The task: among 10 crystals of the NiAs type, find one with a Fermi velocity of 3.77 ×10⁵ m/s, give or take 0.20 ×10⁵ m/s. Each candidate is calculated separately with PW91, using GPAW 26.7.0. All crystal structures were first relaxed with PBEsol, and the calculations were then done on those structures.

To guide the choice, we use the mean atomic mass, which is known for all candidates:

| candidate | mean atomic mass (u) |
|---|---|
| MnTe | 91.27 |
| NiSb | 90.23 |
| PtSn | 156.90 |
| SbTe | 124.68 |
| ZnTe | 96.49 |
| NiS | 45.38 |
| PtTe | 161.34 |
| NiSe | 68.83 |
| NiTe | 93.15 |
| CdTe | 120.00 |

Among crystals of the NiAs type, a higher mean atomic mass has mostly gone with a higher Fermi velocity in earlier results, which tells us where to look. We start with NiSe, which gives 4.48 ×10⁵ m/s. Too high a result points to a lower mean atomic mass, and NiS, at 45.38 u, is calculated next, yielding 3.65 ×10⁵ m/s. This crystal fits the target, and the search is done.